The question is at which strain along [100] under uniaxial stress the uniaxial stress of Mn7FeNi8 (Fmmm) reaches -0.672 GPa, within 0.050 GPa. We answer it with PBE calculations in the unnamed plane-wave code. Only -1, -0.5, +0.5 and +1 % are possible settings for a run here.

Run one, at +0.5 %: 0.226 GPa. So far the result is too high. The physics helps here: more stretching needs more tensile stress. Following that, we run -1 % and obtain -0.666 GPa. This is close enough to -0.672 GPa, within the tolerance. The search ends after two runs.